There are 11 crystals of space group R3m that contain selenium to choose from. The target is a maximum zone-centre phonon frequency without LO shift of 353.41 cm⁻¹, with a tolerance of 5.00 cm⁻¹. The candidates are calculated one after another with r2SCAN+rVV10 in VASP 6.6.1.

For each candidate, the volume per atom is already known from earlier work. The table shows these values.

```
candidate,volume per atom (Å³)
ScAsTeSe2,25.004
ScInTeSe2,26.729
GeSe,22.929
GeSb2Se4,25.974
GaInSe3,25.503
MoSe2,20.701
ScBiTeSe2,28.355
MoSeS,19.239
GaInSe2,26.972
MoTeSe,23.070
ScSbTeSe2,27.356
```

Earlier results for crystals of space group R3m that contain selenium show a trend. Those with a larger volume per atom mostly have a lower maximum zone-centre phonon frequency without LO shift. We use this to guide the choice.

For the first run, I chose GaInSe2. Its calculated maximum zone-centre phonon frequency without LO shift is 268.67 cm⁻¹. The last result is below the target. So I looked for a smaller volume per atom. MoTeSe has a volume per atom of 23.070 Å³ and gives 320.85 cm⁻¹. A straight line through the last two results puts the target at a volume per atom of about 20.635 Å³. Of the remaining candidates, MoSe2 comes nearest, with 20.701 Å³. It gives 351.80 cm⁻¹. The target of 353.41 cm⁻¹ is met within the tolerance. The search over crystals took three runs.